Target: an electron affinity of 3.55 eV for Si (P6_3/mmc), within 0.02 eV, reached by adjusting the thickness of a hydrogen-capped film with (0001) faces. Each run is a PBE calculation in GPAW 26.7.0. The crystal structures had been relaxed with a different method, PBEsol, before these calculations. Only the settings 6.3, 9.5, 12.6 and 15.8 Å can be used for runs.

First, 6.3 Å is tried, giving 3.35 eV. An extreme setting was used first and produced a result below the target. Only one side of the range is left to search. 9.5 Å gave 3.55 eV. The target of 3.55 eV is met within the tolerance. The search is complete after two runs.